A formation energy of -2.51 eV/atom, within 0.10 eV/atom, is sought among 11 crystals that contain strontium. For this purpose, the candidates are calculated individually with Quantum ESPRESSO at the PBE level. Earlier calculations provide the mean nearest-neighbour distance of every candidate, as summarised in the table below.

```
candidate   structure  mean nearest-neighbour distance (Å)
SrLaTaZnO6      F-43m                                 2.16
Ba2SrTi3O9       Amm2                                 2.06
Ba2SrTi3O9       Cmmm                                 2.15
BaSrPb2O6      P4/mmm                                 2.33
K2Ba3Sr3          R3m                                 4.30
SrCaW2O8          I-4                                 1.92
BaSrO2         P4/mmm                                 2.71
SrIn2S4          Cccm                                 2.57
BaSr2Hf3O9       Cmmm                                 2.24
Sr4HfO6          R-3c                                 2.29
SrAgN        P4_2/mmc                                 2.28
```

Earlier results for crystals that contain strontium show that those with a larger mean nearest-neighbour distance mostly have a higher formation energy. This was used to guide the choice of candidates.

For K2Ba3Sr3, the first candidate, the formation energy is calculated to be 0.10 eV/atom. Since the value is too high, the search moves to a smaller mean nearest-neighbour distance. For BaSrO2, with 2.71 Å, -2.57 eV/atom is obtained. This crystal is thus the one sought, and no further candidates were calculated. In total, two runs were made.